Using PET-OMat-S in UPET, we look for the pressure at which VNCl (Cmmm) reaches a density of 4.116 g/cm³, allowing a deviation of 0.010 g/cm³. The calculations can only be run at the following settings: 0, 2, 4 and 6 GPa.

We start at 0 GPa and obtain 4.040 g/cm³.

As pressure raises the density, and the present value is too low, the search moves towards 4 GPa. With this setting we obtain 4.177 g/cm³.

Drawing a straight line through the last two results, we expect the target near 2.2 GPa. We run the closest available setting, 2 GPa, and obtain 4.112 g/cm³.

This result is close enough to the target of 4.116 g/cm³, and the search stops after three runs.